# A target maximum zone-centre phonon frequency without LO shift among crystals of space group I-4m2 that contain selenium

We search among 14 crystals of space group I-4m2 that contain selenium for one with a maximum zone-centre phonon frequency without LO shift of 174.0 cm⁻¹ within 10.0 cm⁻¹, computing one candidate at a time with PET-OMat-S in UPET 0.3.1.

Before the search starts, we list the bulk modulus of each candidate from earlier calculations.

| candidate | bulk modulus (GPa) |
|---|---|
| MgZn2SeS2 | 59.5 |
| Hg5TeSe2S2 | 41.9 |
| Hg5SeS4 | 47.0 |
| BeCd2Te2Se | 44.2 |
| Hg5Se3S2 | 42.8 |
| Be4CdSe3S2 | 72.4 |
| Zn4BeSe5 | 59.0 |
| MgZn2Se3 | 51.7 |
| Mg2HgSe2S | 46.7 |
| ZnCd2Te2Se | 39.4 |
| Al2CuAsSe2 | 65.1 |
| Cd2HgSe2S | 45.5 |
| In2AgAsSe2 | 44.9 |
| Zn4CdSe3S2 | 57.6 |

Among crystals of space group I-4m2 that contain selenium, a higher bulk modulus mostly goes with a higher maximum zone-centre phonon frequency without LO shift, according to earlier results. We use this to pick the next candidate.

For MgZn2SeS2, the first candidate, we obtain a maximum zone-centre phonon frequency without LO shift of 349.9 cm⁻¹. Too high. Next comes Cd2HgSe2S, with a lower bulk modulus of 45.5 GPa. We obtain 235.1 cm⁻¹. The result lies above the target. We move to a lower bulk modulus and choose Hg5TeSe2S2 (41.9 GPa), which yields 224.3 cm⁻¹. Since the result is too high, we go to a lower bulk modulus: ZnCd2Te2Se, at 39.4 GPa, gives 178.2 cm⁻¹. The calculation for ZnCd2Te2Se gives 178.2 cm⁻¹, which lies within the tolerance. The search ends after four runs.